The question is which of these 11 crystals of space group P4/mmm has an elastic constant C11 of 556.62 GPa, within 20.00 GPa. The elastic constant C11 is calculated with AM05 in VASP 6.6.1, one candidate at a time.

Earlier calculations already provide the volume per atom of all candidates:

```
candidate	volume per atom (Å³)
In2Pd	20.80
HfNbC2	11.50
SrMgO2	13.96
Sr2TiPbO6	13.71
TaVC2	9.97
Mg2ZrTiO6	12.30
SrMgS2	22.90
In2Ir	19.95
HfTaC2	11.45
ScH2F	15.19
SrMgTe2	31.99
```

For crystals of space group P4/mmm, earlier results link a larger volume per atom to a lower elastic constant C11 in most cases. This is used to pick the next candidate.

The first candidate is TaVC2, with an elastic constant C11 of 639.46 GPa.

The result is above the target, so I moved to a crystal with a larger volume per atom, namely Mg2ZrTiO6 at 12.30 Å³. It gives 278.29 GPa.

A straight line through the last two results puts the target at a volume per atom of about 10.50 Å³. Of the remaining candidates, HfTaC2 comes closest with 11.45 Å³, and it gives 582.49 GPa.

The last result lies above the target. Going to a larger volume per atom, the choice is HfNbC2 with 11.50 Å³, giving 558.17 GPa.

That result is within the tolerance of the target, so this is the crystal the search was after.